Screening films that contain vanadium by density of states near the Fermi level

Which of these 14 films that contain vanadium has a density of states near the Fermi level of 0.771 states/eV per atom, within 0.030 states/eV per atom? We find out by calculating one candidate after another with PBE in GPAW. From earlier calculations, the mean nearest-neighbour distance of each candidate is already known:

\begin{tabular}{lrrr}
\hline
candidate & crystal structure & film & mean nearest-neighbour distance (Å) \\
\hline
TaVSe4(010) & Cmmm & 8.9 Å & 2.475 \\
TaVP2(100) & Imm2 & 9.7 Å & 2.391 \\
NbVP2(010) & Imm2 & 8.2 Å & 2.416 \\
VO2(001) & rutile & 5.7 Å & 1.785 \\
NbVAsP(100) & Imm2 & 8.3 Å & 2.439 \\
V4GaS8(001) & F-43m & 14.6 Å & 2.307 \\
V2WGe6(001) & C222 & 19.9 Å & 2.564 \\
HfVGe(001) & I4/mmm & 7.2 Å & 2.654 \\
ScVGe4(110) & F222 & 4.4 Å & 2.605 \\
V3Mo2B10(11-20) & – & 8 Å, Mo at the surface & 1.896 \\
VReSi4(100) & C2/m & 7.7 Å & 2.526 \\
VB2(11-20) & – & 8 Å, V at the surface & 1.899 \\
TaV2B3(001) & – & 9 Å, Ta at the surface & 2.006 \\
VNi2(110) & Immm & 10.3 Å & 2.463 \\
\hline
\end{tabular}

Earlier results for films that contain vanadium show that those with a larger mean nearest-neighbour distance mostly have a higher density of states near the Fermi level. That guides the choice here. Starting with TaV2B3(001), we get a density of states near the Fermi level of 0.375 states/eV per atom. The value falls short. A larger mean nearest-neighbour distance should help, so VReSi4(100), at 2.526 Å. It gives 0.688 states/eV per atom. Below target. Next is ScVGe4(110), with a larger mean nearest-neighbour distance of 2.605 Å. Result: 0.643 states/eV per atom. ScVGe4(110) went the wrong way, against the rule of thumb. The mean nearest-neighbour distance does not decide everything. We continue. Since that is too low, we pick a crystal with a larger mean nearest-neighbour distance, namely HfVGe(001) at 2.654 Å. It gives 0.765 states/eV per atom. This is the crystal that was sought, with a value matching 0.771 states/eV per atom.